Calculations with PET-MAD-S 1.6, performed in UPET 0.3.1, are used to locate the pressure at which La2LuAl3O9 (Cmmm) has a volume per atom of 10.21 Å³, within 0.02 Å³. Within this study, a crystal can be computed at 0, 2.5, 5 and 7.5 GPa only.

An initial run is made at 0 GPa, and it gives 10.46 Å³. It is well established that pressure lowers the volume per atom. As the current result was too high, the setting 2.5 GPa was the sensible next choice, and it returned 10.34 Å³.

On a linear estimate from the last two runs, the target lies near 5.2 GPa. The nearest setting on offer is 5 GPa, with a result of 10.22 Å³. The result falls within the tolerance, which concludes the search.